Which pressure gives Si3SnO8 (R3m) a mean nearest-neighbour distance of 1.6190 Å? We accept any result within 0.0010 Å. To find out, we run rigid-ion Morse calculations in LAMMPS. Only the following settings can be chosen for a run: 0, 2.5, 5 and 7.5 GPa.

Let us start with 0 GPa. The result is 1.6296 Å.

The current value is too high. Here the physics helps, since pressure usually brings the atoms closer together. The next setting is therefore 5 GPa. It gives 1.6099 Å.

A straight line through the two latest points crosses the target at roughly 2.7 GPa. So we go to 2.5 GPa, the nearest setting. This gives 1.6193 Å.

This value lies within the tolerance. The search ends after three runs.